Biaxial strain in the (010) plane as a means of adjusting the band gap of Al2InN3 (Cc)

The question was at which biaxial strain in the (010) plane the band gap of Al2InN3 (Cc) comes to 2.820 eV, within 0.008 eV. We answered it with LAK calculations in VASP. Structural relaxation was carried out earlier with a separate method, PBEsol. The accessible settings are restricted to -1.5, -0.75, 0, +0.75 and +1.5 %.

The starting point was 0 %, which gave 2.904 eV.

The value was too high, but one run cannot show the direction. We therefore ran a second calculation at −0.75 % and obtained 2.940 eV.

The last two runs define a straight line that meets the target at roughly +1.75 %. The nearest setting we could use was +1.5 %, and it gave 2.821 eV.

This meets the tolerance. In total, the search required three runs.